This section determines the pressure required for ZrMoN2 (R-3m) to reach a volume per atom of 10.700 Å³ within 0.030 Å³. All runs were performed in UPET at the PET-OMat-S level. No settings other than 0, 5, 10 and 20 GPa are accessible in the calculations.

At 0 GPa, the first calculation yielded 11.021 Å³. Because pressure lowers the volume per atom, a result that is too high indicates on which side the next setting lies. 10 GPa was therefore run, giving 10.680 Å³. The required value of 10.700 Å³ is reproduced within the tolerance. No further settings were tried.